### Search over strain along [100] under uniaxial stress for the target density of TaSiGe (Fdd2)

At what strain along [100] under uniaxial stress does the density of TaSiGe (Fdd2) reach 10.175 g/cm³, within 0.004 g/cm³? Calculations with PBEsol in GPAW were used to find out. Bear in mind that we can only look at 0, +0.5, +1 and +1.5 %, since those are the settings for which runs can be done here.

The first run, at +1 %, gives 10.202 g/cm³.

The value so far is too high. Since stretching a crystal usually lowers its density, the next setting to try is +1.5 %, which gives 10.173 g/cm³.

That is close enough to the target of 10.175 g/cm³, and the search ends.

An interpolation between the runs puts the point where the value equals 10.175 g/cm³ at about +1.466 %.